Which of the films that contain aluminium has the ionisation energy I was after

The question is which of 10 films that contain aluminium has an ionisation energy of 6.215 eV, within 0.040 eV. I calculated the ionisation energy one candidate at a time with HSE06@PBE in GPAW. All geometries had been relaxed with PBEsol before I ran these calculations.

I collected the band gap of the candidates from earlier calculations in this table:

| candidate | crystal structure | film | band gap (eV) |
|---|---|---|---|
| LiAlO2(001) | P4_12_12 | 4.7 Å | 5.115 |
| AlIn2Sb3(100) | I-4m2 | 9.1 Å | 1.242 |
| AlGaInN3(010) | Cm | 8.1 Å | 2.259 |
| Al2Ga3AsP4(010) | Cm | 7.8 Å | 1.946 |
| Al2AsP(11-20) | R3m | 7.9 Å | 1.908 |
| AlH3(100) | Pnnm | 8.1 Å | 3.700 |
| AlGa3SbAs3(010) | Cm | 8.2 Å | 1.466 |
| AlInP2(11-20) | R3m | 8.0 Å | 2.106 |
| AlIn2P3(11-20) | P3m1 | 4.1 Å | 2.636 |
| Al4Ga2Sb3As3(11-20) | – | 9 Å, As at the surface | 1.365 |

In earlier results for films that contain aluminium, the ones with a larger band gap mostly had a higher ionisation energy, which is what I used here.

For LiAlO2(001), my first candidate, the ionisation energy is 7.357 eV. Since the value is too high, the next choice is AlIn2P3(11-20), whose band gap is smaller at 2.636 eV. The result is 6.033 eV. That is too low. The next candidate has a larger band gap. It is AlH3(100), at 3.700 eV, and it gives 6.224 eV. This is the one, and the search ends here.